Out of 16 crystals that contain hafnium, which one has a mean nearest-neighbour distance of 1.82 Å (within 0.03 Å)? To find out, we calculated the mean nearest-neighbour distance for the candidates one after the other, using SevenNet-0+D3(BJ) in SevenNet 0.13.0. Here is the mean atomic mass of each candidate, which is known before the search starts.

| candidate | mean atomic mass (u) |
|---|---|
| ZrHf2S6 (P-31m) | 71.2 |
| HfWSi2O8 (Imm2) | 45.5 |
| Hf2TiSnO8 (Immm) | 54.3 |
| Hf3TiS8 (P2/m) | 70.0 |
| ZrHf2TiCl16 (P1) | 53.2 |
| Hf2Ti2BrN4Cl3 (Pm) | 57.9 |
| HfSiO4 (I4_1/a) | 45.1 |
| HfPtSe2S2 (Pm) | 99.3 |
| HfTiSi2O8 (I-4m2) | 34.2 |
| ZrHf2S6 (R-3) | 71.2 |
| ZrHfGeSnO8 (I-4) | 49.1 |
| ZrHfO4 (I4_1/a) | 55.6 |
| HfTiCl8 (P-1) | 51.0 |
| HfTiBrN2Cl (Pm) | 61.6 |
| BaSrHf2O6 (P4/mmm) | 67.8 |
| HfSiSn2O8 (Immm) | 47.7 |

Previous results for crystals that contain hafnium suggest that the mean atomic mass and the mean nearest-neighbour distance tend to rise together: a higher mean atomic mass mostly means a larger mean nearest-neighbour distance. We let this guide our choice.

1. First we calculated HfTiSi2O8: 1.70 Å.
2. The value is below the target, so we picked HfSiO4, which has a higher mean atomic mass (45.1 u). Its result is 1.74 Å.
3. Drawing a straight line through the two latest results, we expect the target near a mean atomic mass of 66.9 u. The closest remaining candidate is BaSrHf2O6 at 67.8 u, which gives 2.24 Å.
4. From a straight line through the last two results, the target lies at a mean atomic mass of about 48.7 u. The nearest candidate left is ZrHfGeSnO8, with 49.1 u, giving 1.94 Å.
5. A linear estimate based on the last two results gives a mean atomic mass of about 41.6 u. Of the remaining crystals, HfWSi2O8 is closest at 45.5 u, and its result is 1.81 Å.

This matches 1.82 Å within the tolerance, so the search is over.